Search among crystals of space group Pmmm for a given maximum zone-centre phonon frequency without LO shift

Sought: which of 16 crystals of space group Pmmm has a maximum zone-centre phonon frequency without LO shift of 901.69 cm⁻¹, within 40.00 cm⁻¹. The maximum zone-centre phonon frequency without LO shift is calculated with PBEsol in Quantum ESPRESSO, one candidate at a time. The candidates, with their known mean atomic mass:

<table>
<tr><th>candidate</th><th>mean atomic mass (u)</th></tr>
<tr><td>MgAgHBr2</td><td>59</td></tr>
<tr><td>TiTaAl2</td><td>71</td></tr>
<tr><td>YSc2AlN4</td><td>33</td></tr>
<tr><td>CsCaI2Br</td><td>101</td></tr>
<tr><td>TiSiO4</td><td>23</td></tr>
<tr><td>Ti2SiSnO8</td><td>31</td></tr>
<tr><td>RbMgHBr2</td><td>54</td></tr>
<tr><td>Mg3ZnO4</td><td>25</td></tr>
<tr><td>Si3GeO8</td><td>24</td></tr>
<tr><td>TiTaGe2</td><td>94</td></tr>
<tr><td>TiTaCu2</td><td>89</td></tr>
<tr><td>Sc2AlInN4</td><td>36</td></tr>
<tr><td>Sc3AlN4</td><td>27</td></tr>
<tr><td>LiLaCdSb2</td><td>100</td></tr>
<tr><td>CsGeI2Br</td><td>108</td></tr>
<tr><td>TiVGe2</td><td>61</td></tr>
</table>

Among crystals of space group Pmmm, a higher mean atomic mass has mostly gone with a lower maximum zone-centre phonon frequency without LO shift in earlier results. The choice is guided by this. The search starts with TiVGe2, for which a maximum zone-centre phonon frequency without LO shift of 364.08 cm⁻¹ is obtained. The result is too low, so a crystal with a lower mean atomic mass is taken next: TiSiO4, with 23 u. It gives 897.01 cm⁻¹. With this, a crystal matching the target of 901.69 cm⁻¹ is identified. The search ends here.